To find which of 12 crystals of space group Pa-3 had a Debye temperature of 258.08 K (tolerance 20.00 K), I calculated the Debye temperature candidate by candidate using VASP with PBE.

Earlier calculations had given the volume per atom for every candidate, listed below.

| candidate | volume per atom (Å³) |
|---|---|
| RuSe2 | 17.988 |
| PtSb2 | 23.378 |
| SnO2 | 11.549 |
| InAs | 27.042 |
| NiAs2 | 16.227 |
| GaAs | 21.907 |
| ZnS2 | 17.972 |
| CaTe2 | 36.631 |
| FeS2 | 13.154 |
| MgTe2 | 29.887 |
| AlAs | 21.614 |
| SrTe2 | 41.812 |

In earlier results for crystals of space group Pa-3, the Debye temperature was mostly lower when the volume per atom was larger, which I used to pick the next candidate.

1. My first pick was ZnS2, with a result of 368.24 K.
2. Too high, so I moved to a larger volume per atom and tried GaAs, whose volume per atom is 21.907 Å³. The result was 318.13 K.
3. A linear estimate from the previous two results put the target at a volume per atom near 26.623 Å³. Next was InAs, whose volume per atom of 27.042 Å³ was the closest left, and it came out at 228.77 K.
4. A straight line through the last two results put the target at a volume per atom of about 25.358 Å³. Of the crystals left, PtSb2 came nearest (23.378 Å³), and it gave 266.44 K.

The result was within the tolerance, so the search among the crystals ended here after four runs.